Which of 11 crystals that contain lithium has a minimum direct gap of 2.4 eV, within 0.1 eV? The minimum direct gap is calculated with LDA in ABINIT 10.8.3 for one candidate at a time. Each candidate's mean atomic mass is known beforehand and appears in the table below.

| candidate | structure | mean atomic mass (u) |
|---|---|---|
| LiBr | CsCl type | 43 |
| Li8GeO6 | P6_3cm | 15 |
| Li2SO3 | Cc | 16 |
| Cs2LiSbCl6 | P4/mmm | 61 |
| Li3Hg2SbO6 | C2/m | 53 |
| Li2TaVO6 | R3 | 34 |
| Li2ZrMoO6 | R-3 | 30 |
| NaLi2Bi | Heusler | 61 |
| LiBS2 | P3m1 | 20 |
| Li2SeO3 | Cc | 23 |
| RbLiO | P6_3/mmc | 36 |

Earlier results for crystals that contain lithium show that those with a higher mean atomic mass mostly have a smaller minimum direct gap, which guides the choice among these candidates.

1. The search starts with Li3Hg2SbO6, which gives 1.0 eV.
2. Since the result is too low, the next candidate has a lower mean atomic mass. This is Li2TaVO6, at 34 u, and it gives 2.5 eV.

The crystal thus meets the target within the tolerance, and the search ended.